Screening crystals of space group Cm that contain selenium by maximum zone-centre phonon frequency without LO shift

The search is for a crystal among 13 crystals of space group Cm that contain selenium whose maximum zone-centre phonon frequency without LO shift is 309.97 cm⁻¹, within 6.00 cm⁻¹. Candidates are calculated one at a time with PBE in VASP.

Earlier calculations give the mean nearest-neighbour distance of each candidate, as listed below.

```
candidate	mean nearest-neighbour distance (Å)
Mg3ZnSe4	2.540
Cd2Hg2Te3Se	2.791
Sb4Te5Se	2.981
Cs2Rb2Se3S3	2.738
Zn4TeSe3	2.503
BiSb3Te5Se	2.996
Cd3TeSeS	2.642
Mg2Hg2TeSe3	2.657
Zn3CdSeS3	2.394
SnPb2SeS2	2.878
BiSbTe2Se	2.983
Mg2Cd2TeSe3	2.647
ZnCd3Te2Se2	2.645
```

Earlier results for crystals of space group Cm that contain selenium show that those with a larger mean nearest-neighbour distance mostly have a lower maximum zone-centre phonon frequency without LO shift. This relation guides the choice among the candidates. Mg2Cd2TeSe3 is taken first, with a result of 277.72 cm⁻¹. To raise the value, a crystal with a smaller mean nearest-neighbour distance is needed. Mg3ZnSe4, with 2.540 Å, gives 310.13 cm⁻¹. It is thus the crystal that was looked for.